Among 13 crystals of space group Amm2, one with a band gap of 0.5 eV, within 0.1 eV, is wanted. Calculations with LDA in VASP treat one candidate at a time.

Earlier calculations give the formation energy of every candidate. These values are collected in the following table.

| candidate | formation energy (eV/atom) |
|---|---|
| Mg2HfPbO6 | −2.3465 |
| Sr2LuNbO6 | −3.4626 |
| Ga4AsP3 | −0.3855 |
| Li2TaNbO6 | −2.8029 |
| ZrHfCo4Si3Ge | −0.8120 |
| ErV2CoH6 | −0.3053 |
| Al4AsP3 | −0.5653 |
| Li8SiGeO8 | −2.4768 |
| Ga3InAs2P2 | −0.2975 |
| Cs2Nb2I3Br3 | −1.3029 |
| In4AsP3 | −0.2107 |
| NbTlPb2O6 | −1.8541 |
| BaZr2PbO6 | −3.2557 |

Among crystals of space group Amm2, a higher formation energy has in earlier results mostly gone together with a smaller band gap. The search draws on this tendency.

Starting with BaZr2PbO6, we obtain 3.4 eV. Too high a result points to a crystal with a higher formation energy. The choice is Al4AsP3, with −0.5653 eV/atom. It yields 1.2 eV. The value lies above the target. A higher formation energy is called for, and Ga3InAs2P2, at −0.2975 eV/atom, gives 0.5 eV. The result falls within the tolerance around the target. This crystal is therefore the one looked for, found after three runs.